So for MoSeS (P-6m2), we're looking for the biaxial strain in the (0001) plane where the minimum direct gap comes out at 0.792 eV, within 0.010 eV. The runs are LDA, done in VASP. We can't pick any setting we like. We can run at -0.75, 0, +0.75 and +1.5 %, and only there.

The first run is at -0.75 %, and it gives 1.070 eV.

The first run used the extreme setting. Its value came out too high. That leaves one direction. We try 0 % and get 0.972 eV.

A linear estimate from the last two runs says about +1.38 %. Closest available is +1.5 %. It gives 0.792 eV.

That is inside the tolerance. We end the search after three runs.